The aim was to find the pressure at which the band gap of AlGa2N3 (P3m1) reached 3.861 eV, within 0.020 eV. Calculations with GLLB-SC in GPAW 26.7.0 were used. All structures were taken from prior relaxations with PBEsol. Runs were possible only at 0, 3, 6, 9 and 12 GPa.

The search started at 6 GPa, which gave 4.126 eV. Too high, but one point did not fix the direction. A second run at 3 GPa gave 3.998 eV. A straight line through the two latest runs gave about -0.2 GPa for the target, so the next run was at 0 GPa, the closest available. It gave 3.865 eV. The tolerance was met at this point, and the search for 3.861 eV was complete.